Finding the biaxial strain in the (001) plane at which GaAs (zinc blende) reaches a target strain normal to the plane

At which biaxial strain in the (001) plane does the strain normal to the plane of GaAs (zinc blende) reach −0.74 %, within 0.10 %? Calculations with PET-OMat-S in UPET answer this. Runs can only be done at -1.5, -0.75, +0.75 and +1.5 %. Nothing in between is available.

We start at −0.75 % and obtain 0.59 %. The value so far is too high. Since a crystal that is stretched in a plane usually gets thinner across it, the next run moves to +0.75 %, which gives −0.70 %. The target of −0.74 % is met within the tolerance, and the search finishes after two runs.